Pressure and the lattice parameter a of V2O5 (Pmmn)

For V2O5 (Pmmn), the aim is a lattice parameter a of 3.539 Å within 0.001 Å, reached by varying the pressure. The runs use PBE+D3(BJ) in the unnamed plane-wave code. Calculations are available only at the settings 0, 0.5, 1 and 2 GPa.

The opening run is made at 2 GPa and gives 3.534 Å. The value obtained so far is too low. Since pressure usually shortens the lattice parameters, the next run uses 1 GPa, which gives 3.539 Å. With the result inside the tolerance, the search is complete after two runs.